The aim is a crystal with a formation energy of -0.4728 eV/atom, within 0.1000 eV/atom, chosen from 11 crystals that contain aluminium. Candidates are calculated one by one with MACE-MPA-0+D3(BJ) in MACE.

The table below lists the volume per atom of every candidate, taken from earlier calculations.

\begin{tabular}{lrr}
\hline
candidate & structure & volume per atom (Å³) \\
\hline
Al3In3Sb4As2 & Cm & 29.389 \\
ScAlBi2O6 & R3 & 12.505 \\
AlInCu2O4 & P2/m & 11.984 \\
LaScAl2O6 & P4/mmm & 10.153 \\
LaAlO3 & R-3c & 10.943 \\
Al2TeO6 & P4\_2/mnm & 9.765 \\
Al4GaSb4P & R3m & 26.859 \\
TaAlO4 & Cmmm & 10.438 \\
BaAl2B2O7 & R32 & 15.066 \\
LuScAl2O6 & R3 & 9.921 \\
AlIn2Sb3 & Cc & 32.572 \\
\hline
\end{tabular}

Within crystals that contain aluminium, earlier results point to a trend: the volume per atom and the formation energy mostly increase together. I choose the next candidate with this in mind. For LuScAl2O6, the first candidate, I find -3.5253 eV/atom. That is too low, so I turn to a crystal with a larger volume per atom: Al3In3Sb4As2, at 29.389 Å³. It gives -0.1103 eV/atom. A linear estimate from the last two runs gives a volume per atom of about 27.322 Å³. The closest candidate still available is Al4GaSb4P, at 26.859 Å³, and it comes out at -0.1373 eV/atom. That is too high, so I turn to a crystal with a smaller volume per atom: BaAl2B2O7, at 15.066 Å³. It gives -3.0123 eV/atom. Let me sum up where the search stands after four runs. Judging by the results and the rule I followed, the volume per atom I need lies between 15.066 Å³ and 26.859 Å³. No candidate left untried has a volume per atom in that window. The best I found was -0.1373 eV/atom, for Al4GaSb4P.